**The band gap of crystals that contain germanium and a search for a set value**

Which of 12 crystals that contain germanium has a band gap of 2.573 eV, within 0.200 eV? We calculate the band gap for one candidate at a time, using PBE0 in VASP. The structures used here come from an earlier relaxation with LDA.

The table below gives the known mean atomic mass of every candidate.

| candidate | structure | mean atomic mass (u) |
|---|---|---|
| GePbTe2 | R3m | 134 |
| Mg2SiGeN4 | Pc | 26 |
| Si2GeO6 | C222 | 25 |
| Ge5SnN8 | R-3m | 42 |
| GePbSe3 | Cm | 103 |
| Ge3N4 | P31c | 39 |
| SiGe3 | P-3m1 | 61 |
| ZrGe5N8 | R-3m | 40 |
| ZnGeP2 | I-42d | 50 |
| Si14GeSn | P-42m | 37 |
| Zn2SiGeP4 | I-4 | 44 |
| Si2Ge | P3m1 | 43 |

Earlier results for crystals that contain germanium show a trend. Those with a higher mean atomic mass mostly have a smaller band gap. I used this to choose the next candidate.

1. For GePbTe2, the first candidate, we get 1.333 eV.
2. Since the result is too low, we look for a lower mean atomic mass. SiGe3 has 61 u. Its result is 1.470 eV.
3. The result is below the target. The next candidate should have a lower mean atomic mass. We choose Zn2SiGeP4, at 44 u. It gives 2.516 eV.

This is within the tolerance of the target. So this is the crystal we were looking for.